The search looks among 8 crystals of space group R-3 for one with a static permittivity of 6.1, to within 0.7. Candidates are calculated one after the other with PBEsol in VASP 6.6.1. The candidates and their band gap, as found in earlier calculations, are as follows.

| candidate | band gap (eV) |
|---|---|
| MgTiAl2O6 | 3.199 |
| LiNbCl6 | 2.069 |
| Na2MoSnO6 | 2.329 |
| MgGeO3 | 3.916 |
| CaSnO3 | 3.038 |
| YAl3O6 | 4.989 |
| CaPbO3 | 1.532 |
| KAlC2O6 | 4.644 |

The choice is guided by a trend seen in earlier results for crystals of space group R-3: those with a larger band gap mostly show a lower static permittivity.

1. The calculation for MgGeO3, the first candidate, gives 10.7.
2. The result is above the target. The next candidate, KAlC2O6, has a larger band gap of 4.644 eV and gives 6.1.

This is the crystal the search was looking for, found after two runs.